# Search of point defects in crystals that contain titanium for a target substitution energy

Which of 11 point defects in crystals that contain titanium has a substitution energy of 3.58 eV within 0.20 eV? Candidates are calculated one at a time with PBE in Quantum ESPRESSO. Change in volume per atom for each candidate, from earlier calculations:

```
candidate  crystal structure                      defect  change in volume (%)
Ti2GaAs3               P-6m2  Cd-doped, cell of 24 atoms                -1.523
HfTiH4                  R-3m   V-doped, cell of 24 atoms                -1.497
Ti3Sb                  Pm-3n  As-doped, cell of 32 atoms                -1.263
Ti2N                I4_1/amd   C-doped, cell of 30 atoms                 0.598
TiTa2NiO8               Imm2   W-doped, cell of 36 atoms                -0.465
TiTaSi2C4               P3m1   V-doped, cell of 32 atoms                -0.983
HfTiSi4                 P2/c  Ta-doped, cell of 24 atoms                 0.203
BaSrTi2O6               P4mm   P-doped, cell of 40 atoms                 5.165
Ti4CN3                P4/mmm   S-doped, cell of 32 atoms                 3.702
Ti3CN2                 P-3m1  Cl-doped, cell of 24 atoms                 4.993
Hf3TiC4                 R-3m   N-doped, cell of 32 atoms                -0.385
```

Guide for point defects in crystals that contain titanium: a larger change in volume per atom mostly means a higher substitution energy, according to earlier results.

The first candidate is V-doped HfTiH4, with a substitution energy of 1.16 eV. The last value is too low. Moving to a larger change in volume per atom, the next candidate is C-doped Ti2N, with 0.598 %. It gives 1.90 eV. The result is below the target, so the next candidate has a larger change in volume per atom: S-doped Ti4CN3, at 3.702 %. It gives 2.42 eV. Since the value falls short of the target, Cl-doped Ti3CN2 is chosen next for its larger change in volume per atom of 4.993 %. Result: 3.59 eV. The target of 3.58 eV is met by this crystal, and the search stops here.